Searching over the biaxial strain in the (001) plane for a target birefringence in AlBN2 (P-4m2)

For AlBN2 (P-4m2), which biaxial strain in the (001) plane gives a birefringence of 0.041, to within 0.003? Calculations with LDA, run in VASP, will tell us. The set of available settings is limited to -3.6, -2.4, -1.2 and 0 %.

The first run, at -3.6 %, gives 0.057. At the extreme setting the value is too high. With no setting further out to try, the search has to continue on the opposite side, and -1.2 % is the next candidate. Its result is 0.022. From a straight line through the two most recent points, the target lies near -2.5 %. At -2.4 %, the nearest available setting, the result is 0.039. This is within the tolerance, so the search stops here.

All of the runs mentioned in this section are set out in the table below, in order of when they were carried out.

| strain (%) | birefringence, extraordinary less ordinary index |
|---|---|
| -3.6 | 0.057 |
| -1.2 | 0.022 |
| -2.4 | 0.039 |